## Searching crystals of three elements for a target elastic constant C11

Among 9 crystals of three elements, one is sought whose elastic constant C11 is 295 GPa within 10 GPa. Calculations with PET-OMat-S in UPET are run on one candidate after another. For reference, the table below gives the mean nearest-neighbour distance of the candidates, taken from earlier calculations.

```
candidate,structure,mean nearest-neighbour distance (Å)
Nb3V2N5,R-3m,2.133
NbGaNi2,P4/mmm,2.557
ThAl8Fe4,I4/mmm,2.613
WSiGe,I4mm,2.650
Mn2CdSi,P4/mmm,2.537
Mg2ReB6,P6/mmm,1.978
Al4GaAs5,R3m,2.483
KVS2,R3m,2.632
LaMn4Ga8,I4/mmm,2.665
```

For crystals of three elements, the mean nearest-neighbour distance and the elastic constant C11 have mostly moved in opposite directions in earlier results. So we pick candidates with that in mind. Candidate one is Mg2ReB6, which gives 498 GPa. The last result sits above the target. Next comes Al4GaAs5, with its larger mean nearest-neighbour distance of 2.483 Å, and it gives 125 GPa. That is below the target. A crystal with a smaller mean nearest-neighbour distance should help, so Nb3V2N5 (2.133 Å) is next, giving 402 GPa. After three runs, nothing fits. Judging from the results and the search rule, the mean nearest-neighbour distance we need should lie between 2.133 Å and 2.483 Å, and no candidate left to try has a value there. Nearest was Nb3V2N5, with 402 GPa.